The task is to find the strain along [100] under uniaxial stress at which CuAgAu2Sn2 (Immm) has a mean nearest-neighbour distance of 2.7264 Å, allowing a deviation of 0.0006 Å. To do so, we perform calculations with PBEsol in VASP. The available settings are limited to -2, -1, 0, +1 and +2 %, and the answer must be sought among these.

Our starting point is 0 %, which gives 2.7229 Å. The current value is too low. From physics we expect the following: stretching a crystal usually moves its atoms apart. Following this, we continue with +1 % and obtain 2.7260 Å. This is within the tolerance of the target, so the search ends here after two runs.